Which biaxial strain in the (001) plane gives TaNb3 (Fm-3m) a volume per atom of 17.37 Å³ within 0.03 Å³? Runs with PBEsol in GPAW answer this. Runs are possible only at -2, -1, 0, +1 and +2 %.

Starting at 0 %, the result is 17.53 Å³.

Current value: too high. Because stretching a crystal usually gives it more volume, the search moves to -1 % and obtains 17.37 Å³.

The search is complete after two runs, as this result lies within tolerance.